**Locating a required formation energy among crystals of four elements**

Exercise: which of 14 crystals of four elements has a formation energy of -1.04 eV/atom, within 0.04 eV/atom? The formation energy is calculated with r2SCAN in the unnamed plane-wave code, one candidate at a time. From earlier calculations, the candidates have the following values of mean nearest-neighbour distance.

| candidate | structure | mean nearest-neighbour distance (Å) |
|---|---|---|
| Ti3Al2RuN2 | P3m1 | 2.242 |
| Al3InBAs5 | R3m | 2.368 |
| Sr2GaSbO6 | P4/mmm | 2.091 |
| NbVCN | Pmm2 | 2.155 |
| Cd2PbTe2Se | Cm | 2.795 |
| FeAg2GeSe4 | Pmn2_1 | 2.451 |
| Th3FePt2Pb3 | P-6 | 2.916 |
| GaIn4Sb3As2 | I-4m2 | 2.704 |
| TiNbCN | P4mm | 2.160 |
| ScAlInN3 | P3m1 | 2.176 |
| ScTa2NbRe2 | Cm | 2.788 |
| Sc2GeTe3Se | Imm2 | 2.761 |
| NbVCO | P3m1 | 2.120 |
| NbCrW2P2 | P4mm | 2.521 |

Earlier results for crystals of four elements show that a larger mean nearest-neighbour distance mostly goes with a higher formation energy. This guides the choice. Candidate 1 is TiNbCN, which gives -1.23 eV/atom. Since the value is too low, Ti3Al2RuN2 follows, its mean nearest-neighbour distance being larger at 2.242 Å. It yields -0.92 eV/atom. The last two results, on a straight line, meet the target at a mean nearest-neighbour distance of about 2.210 Å. Nearest among those left: ScAlInN3, 2.176 Å, giving -1.07 eV/atom. This is the crystal sought, found after three runs.